# SiO2 (Imma): dependence of the mean nearest-neighbour distance on biaxial strain in the (100) plane

Calculations with CHGNet 0.3.0 in the chgnet package were used to find the biaxial strain in the (100) plane that brings the mean nearest-neighbour distance of SiO2 (Imma) to 1.6262 Å within 0.0007 Å. Calculations are available only at -0.8, 0, +0.8 and +1.6 %.

The initial calculation at 0 % yields 1.6169 Å.

The value obtained so far is too low, and stretching a crystal usually moves its atoms apart. The search therefore moved to +1.6 %, where the result is 1.6263 Å.

With this result inside the tolerance, the search is complete. It required two runs.